Task: find the share of Ga replaced by Al at which the band gap of GaPO4 (P3_121) reaches 4.372 eV, within 0.060 eV. Calculations with PBEsol in GPAW answer this. All structures had been relaxed with PBE before these calculations. Calculations can be set up at 0, 33.3, 66.7 and 100 % and at no other settings.

A first calculation at 66.7 % yields 4.933 eV.

Above target, direction unknown. Next run at 0 %: 4.371 eV.

The result lies within the tolerance, and no further runs are needed.